At which pressure does the volume per atom of PbTiO3 (P4mm) reach 11.712 Å³, within 0.050 Å³? PBEsol calculations in VASP answer this. Calculations are available only at the following settings: 0, 2.5, 5, 7.5 and 10 GPa.

A first run is made at 0 GPa. It gives 12.585 Å³. The value so far is too high. Since pressure lowers the volume per atom, the next run uses 5 GPa, which gives 11.930 Å³. The last two runs, joined by a straight line, meet the target at about 6.7 GPa. The run at 7.5 GPa, the nearest available, gives 11.736 Å³. With this value inside the tolerance, the search is complete after three runs.